At which biaxial strain in the (0001) plane does the mean nearest-neighbour distance of K2PtC2 (P-3m1) reach 2.1129 Å, within 0.0020 Å? PBEsol calculations in VASP answer this. The answer is limited to the computed settings, which are -2, -1, 0, +1 and +2 %.

At 0 %, the starting point, the result is 2.1002 Å. The last result is too low. As stretching a crystal usually moves its atoms apart, the next candidate is +2 %, whose run gives 2.1242 Å. By linear estimate from the last two runs, the target lies near +1.1 %. The run at +1 %, the closest setting available, gives 2.1122 Å. This meets the target: at +1 % the result is 2.1122 Å, after three runs.

All runs described above are listed below in the order in which they were made.

| strain (%) | mean nearest-neighbour distance (Å) |
|---|---|
| 0 | 2.1002 |
| 2 | 2.1242 |
| 1 | 2.1122 |